Finding the strain along [111] under uniaxial stress that gives KNbO3 (cubic perovskite) a chosen mean nearest-neighbour distance

At which strain along [111] under uniaxial stress does the mean nearest-neighbour distance of KNbO3 (cubic perovskite) reach 2.1440 Å, within 0.0004 Å? We answer this with LDA calculations in SIESTA 5.4.2. Our calculations admit no settings other than -1.2, 0, +1.2 and +2.4 %.

A first calculation at 0 % returns 2.1424 Å.

The value so far is too low. Since stretching a crystal usually moves its atoms apart, the next run moves to +2.4 %, which gives 2.1442 Å. This meets the target 2.1440 Å within the tolerance and ends the search after two runs.